Finding the biaxial strain in the (10-10) plane that gives SrAlGeH (P3m1) a chosen density

The question is at which biaxial strain in the (10-10) plane the density of SrAlGeH (P3m1) reaches 3.913 g/cm³. A tolerance of 0.009 g/cm³ is allowed. Calculations with MS2 in GPAW 26.7.0 answer it. We can run the calculation at -1, 0, +1 and +2 %, and at no other setting.

At +1 %, the first run yields 3.972 g/cm³. The value so far is too high. We know that stretching a crystal usually lowers its density. The next setting is therefore +2 %. It gives 3.913 g/cm³. This matches the target of 3.913 g/cm³ within the tolerance. The search ends after two runs.